This search identifies, among 12 films with (11-20) faces, a crystal whose ionisation energy equals 3.65 eV within 0.10 eV, calculating one candidate at a time (PBEsol, ABINIT). Earlier calculations give the band gap of each candidate:

\begin{tabular}{lrrr}
\hline
candidate & crystal structure & film & band gap (eV) \\
\hline
Hg2SeS(11-20) & P3m1 & 8.5 Å & 0.863 \\
BiSbTe(11-20) & P3m1 & 6.6 Å & 0.369 \\
K4HgP2(11-20) & R-3m & 14.0 Å & 0.558 \\
GeS(11-20) & R3m & 7.5 Å & 0.857 \\
Ga5As2P3(11-20) & R3m & 7.8 Å & 1.021 \\
ZrSiC2(11-20) & R3m & 9.9 Å & 0.772 \\
Al2AsP(11-20) & R3m & 9.9 Å & 0.769 \\
Al2O3(11-20) & R-3 & 4.8 Å & 3.503 \\
AlGa2In2P5(11-20) & R3m & 7.9 Å & 1.226 \\
Cd2Pb3Te2S3(11-20) & R3m & 8.4 Å & 1.035 \\
AlSb(11-20) & wurtzite & 10.9 Å & 1.067 \\
ZnHgO2(11-20) & P3m1 & 8.3 Å & 0.971 \\
\hline
\end{tabular}

Guided by earlier results, in which films with (11-20) faces with a larger band gap mostly show a higher ionisation energy, the search proceeds accordingly.

First, K4HgP2(11-20) is calculated: 2.80 eV. Since the value lies below the target, we turn to AlGa2In2P5(11-20), whose band gap is larger at 1.226 eV. It gives 5.39 eV. From a straight line through the last two points, the target lies at a band gap near 0.777 eV. We calculate ZrSiC2(11-20) (0.772 eV) and obtain 3.67 eV. This crystal fulfils the requirement, and the search is complete after three runs.